Using GPAW 26.7.0 with PBE, we determine the strain along [010] under uniaxial stress at which the band gap of Ta2O5 (Cmmm) comes to 2.10 eV, allowing a tolerance of 0.01 eV. Runs are limited to -2, -1, 0, +1 and +2 %, and no intermediate settings are available.

The initial calculation at -1 % yields 2.13 eV.
This is too high, and a single run does not show which way to go, so a second run is made at 0 %. It gives 2.16 eV.
A straight line through the last two runs reaches the target at about -2.0 %. The nearest available setting is -2 %, which gives 2.09 eV.
This agrees with the target of 2.10 eV within the tolerance, and the search ends after three runs.